For GaInP2 (P3m1), we need the thickness of a film with (11-20) faces at which its ionisation energy comes to 5.960 eV within 0.020 eV. We find it with HSE06 runs in VASP. Structural relaxation was done separately, with r2SCAN. Only the settings 4, 6, 8 and 10 Å are available for runs.

Starting at 10 Å, the calculation yields 5.700 eV.

Starting from an extreme setting left just one direction open once the first value proved too low. Next in line is 6 Å, which yields 5.948 eV.

That is close enough to the target of 5.960 eV, and the search stops here.